This report follows a search among 10 crystals of space group I-42m. The target is an elastic constant C12 of 65 GPa within 1 GPa, and we calculate each candidate with r2SCAN in VASP. The candidates and their formation energies, known from earlier calculations, appear in the table.

| candidate | formation energy (eV/atom) |
|---|---|
| Cu2HgCl4 | -0.63 |
| Ca2InAgSe4 | -1.25 |
| AlCd2AgSe4 | -0.75 |
| Mg2AlCuS4 | -1.31 |
| TiCdCu2Se4 | -0.70 |
| AlCd2AgTe4 | -0.50 |
| Ga2CdSnAs4 | -0.31 |
| AlCd2AgS4 | -0.86 |
| HfBeAg2S4 | -0.91 |
| ScGaAg2S4 | -0.94 |

For crystals of space group I-42m, earlier results show that the elastic constant C12 mostly falls as the formation energy rises, with a higher formation energy giving a lower elastic constant C12. This steers the search.

The search begins with TiCdCu2Se4. Its elastic constant C12 is 58 GPa. Too low. We therefore turn to AlCd2AgS4, whose formation energy is lower at -0.86 eV/atom, and obtain 57 GPa. The result for AlCd2AgS4 moves away from the target, against the rule of thumb, so formation energy does not decide everything. We continue the search. To bring the value up, we take ScGaAg2S4, a crystal with a lower formation energy of -0.94 eV/atom. The result is 66 GPa. The result identifies this crystal as the one sought, which completes the search.